### Matching a wanted maximum zone-centre phonon frequency without LO shift among crystals of space group Cmmm

Using SevenNet-0 in SevenNet, we calculate the maximum zone-centre phonon frequency without LO shift of 17 crystals of space group Cmmm one by one until one reaches 785.50 cm⁻¹ within 30.00 cm⁻¹. The volume per atom of each candidate is known from earlier calculations:

```
candidate    volume per atom (Å³)
Mg3ZnS4                     17.53
Na2YS2F                     21.90
CdSn2Pb3Te6                 33.58
Fe2Ni2Pt3Rh                 13.28
TaAlS4                      19.90
Nb3VO8                      12.15
Na2YSe2F                    24.27
Fe3Ni2Pt                    11.98
TiSiO4                       9.32
K2AgF4                      19.43
Sr3Zr2HfO9                  14.60
ZrRu2Pb3O9                  13.57
Na2YTe2F                    29.32
La4TeSO4                    21.33
NbAsO4                      12.41
Na3TaNb2O9                  12.80
PtRhO4                      11.13
```

Earlier results for crystals of space group Cmmm show that those with a larger volume per atom mostly have a lower maximum zone-centre phonon frequency without LO shift. This guides the choice.

Run 1, Na3TaNb2O9: 882.56 cm⁻¹. This is too high, so next is a crystal with a larger volume per atom: Sr3Zr2HfO9, with 14.60 Å³. It gives 795.88 cm⁻¹. This crystal is therefore the one looked for. Search complete after two runs.